Suppose we need the lattice parameter a of Cu3Pd (P4/mmm) to be 3.638 Å, within 0.002 Å. We find the pressure that achieves this by calculating with PBEsol in VASP at one setting after another. Only a fixed set of settings is available for the runs, namely 0, 1.5, 3 and 4.5 GPa.

To start, we try 0 GPa, which gives 3.669 Å. The result so far is too high. Since pressure usually shortens the lattice parameters, the next setting should lie on the side that corrects this, so we ran 3 GPa, which gave 3.649 Å. The last two runs define a straight line, and it meets the target at about 4.7 GPa. Since 4.5 GPa is the nearest setting we can use, we run there and find 3.639 Å. That is close enough to the target of 3.638 Å, and no further runs were needed. In total the search took three runs.

The next table gathers the runs from this section in the sequence in which they were done.

| pressure (GPa) | a (Å) |
|---|---|
| 0 | 3.669 |
| 3 | 3.649 |
| 4.5 | 3.639 |